Calculations with PBEsol in VASP were run for KBe2BO3F2 (R32) to find the pressure giving a band gap of 7.851 eV, within 0.050 eV. Only the settings 0, 5, 10, 15 and 20 GPa were accessible to the calculations.

The search began with a run at 0 GPa and a result of 6.164 eV. The opening run sat at one end of the range of settings, and its result was too low. That left settings on one side only, and the run at 5 GPa that followed gave 7.124 eV. Drawing a straight line through the last two results gave about 8.8 GPa for the target. The run at 10 GPa, the nearest possible setting, gave 7.866 eV. This met the requirement, and no further runs were made.

The following table records every run, in the sequence in which it was done.

<table>
<tr><th>pressure (GPa)</th><th>band gap (eV)</th></tr>
<tr><td>0</td><td>6.164</td></tr>
<tr><td>5</td><td>7.124</td></tr>
<tr><td>10</td><td>7.866</td></tr>
</table>